Calculations with PBE in CP2K were used to find the share of Mg replaced by Ca at which MgH2 (rutile) attains a lattice parameter c of 3.17 Å, within 0.03 Å. The settings available for the runs are limited to 0, 25, 50 and 100 %.

The calculation at 0 %, the first of the series, gave 2.98 Å.

With the first run placed at the end of the range and its value found to be too low, the settings on one side were excluded. The calculation at 50 % followed and gave 3.28 Å.

By a linear estimate, the target is reached at about 32 %. The run at the nearest setting, 25 %, yielded 3.15 Å.

The target of 3.17 Å was thus met within the tolerance, and no further runs were made.